# Finding the share of In replaced by Sc at which In2Si2O7 (C2/m) reaches a target band gap

This part of the report searches for the share of In replaced by Sc that gives In2Si2O7 (C2/m) a band gap of 3.07 eV, within 0.07 eV, based on calculations with PBEsol in Quantum ESPRESSO 7.5. Only the settings 0, 25, 50, 75 and 100 % were available for the runs.

I started with a run at 50 %, which gives 3.60 eV. Since the value is too high and a single run cannot tell which direction to move in, a second run at 0 % was needed, and it gives 2.87 eV. A linear estimate from the last two runs puts the target near 14 %, so I chose the nearest available setting, 25 %, where the result is 3.20 eV. Neither 0 % nor 25 % meets the tolerance, although the target of 3.07 eV lies between their results and the two settings are neighbours. The closest result is 3.20 eV, from 25 %. Drawing a straight line between both results gives about 15 % for the target.